Using LAK in VASP, we went through 9 crystals of space group R3m one candidate at a time, looking for one with a minimum direct gap of 2.26 eV, within 0.07 eV. All structures were taken from an earlier relaxation with PBEsol.

We start from the mean atomic mass, known in advance for all candidates:

```
candidate   mean atomic mass (u)
Mg2Cd2HgS5                 63.43
Sc2AlIn2N5                 41.66
MgAlGaO4                   26.43
LiBiTe2                   117.78
La2ScAlN4                  50.72
CaTi2PbO6                  43.90
Pb2TeS                    143.51
Zn4CdS5                    53.42
In7AsP6                    76.04
```

Earlier work on crystals of space group R3m shows that their mean atomic mass and minimum direct gap mostly move in opposite directions: a higher mean atomic mass tends to mean a smaller minimum direct gap. This informs our choice.

1. Calculating Pb2TeS first, we find a minimum direct gap of 1.44 eV.
2. The value lies below the target, so we move to LiBiTe2, whose lower mean atomic mass of 117.78 u should help. It gives 1.44 eV.
3. The result falls short of the target, which points to a lower mean atomic mass. We therefore take In7AsP6 (76.04 u) and obtain 1.30 eV.
4. The result for In7AsP6 moved away from the target, against the rule of thumb, so the mean atomic mass is not all that matters here. We continue the search. To bring the result up, we pick a crystal with a lower mean atomic mass, namely Sc2AlIn2N5 (41.66 u), and obtain 2.28 eV.

This is within the tolerance of the target value, so this crystal is the one we were looking for, found after four runs.